Which biaxial strain in the (001) plane gives NiIrSiGe (Pm) a volume per atom of 13.894 Å³, within 0.010 Å³? Runs with rev-vdW-DF2 in VASP are used to find it. Runs are available only at -2.25, -1.5, -0.75 and 0 %.

The first setting is -0.75 %. It gives 13.986 Å³.

So far the result is too high. Because stretching a crystal usually gives it more volume, the search moved to -1.5 %. That run gave 13.891 Å³.

The target of 13.894 Å³ is reached within the tolerance. The search ends here after two runs.